Tuning the volume per atom of Si5SnC6 (P3m1) by varying the pressure

In this example, the pressure is sought at which the volume per atom of Si5SnC6 (P3m1) reaches 11.32 Å³, within 0.02 Å³. The question is answered by calculations with PBE in SIESTA 5.4.2. Runs are restricted to a fixed set of settings, namely 0, 1.5, 3, 4.5 and 6 GPa.

First, the calculation is run at 0 GPa, giving 11.58 Å³. A value that is too high has been obtained. As pressure lowers the volume per atom, the next run is made at 1.5 GPa. This run yields 11.49 Å³.

A straight line through the last two runs reaches the target at about 4.3 GPa. The nearest setting available is 4.5 GPa, where 11.32 Å³ is obtained. The result is close enough to the target, 11.32 Å³, and no further runs are needed. In total, three runs were made.